**Choosing the pressure at which HfN (rock salt) attains a required density**

At which pressure does the density of HfN (rock salt) reach 14.1 g/cm³, to within 0.1 g/cm³? Calculations with PBEsol in VASP are used to find out. Only the settings 0, 3, 6 and 12 GPa are available for calculation.

We begin at 12 GPa, which gives 14.7 g/cm³. The value so far is too high. Since pressure raises the density, the next setting to try is 3 GPa, which gives 14.3 g/cm³. A straight line through the last two runs reaches the target at about -1.5 GPa. The nearest available setting is 0 GPa, which gives 14.1 g/cm³. Since this is close enough to 14.1 g/cm³, the search ends at this point.

For reference, the runs are gathered below in the sequence in which they were performed.

```
pressure (GPa)  density (g/cm³)
12                         14.7
3                          14.3
0                          14.1
```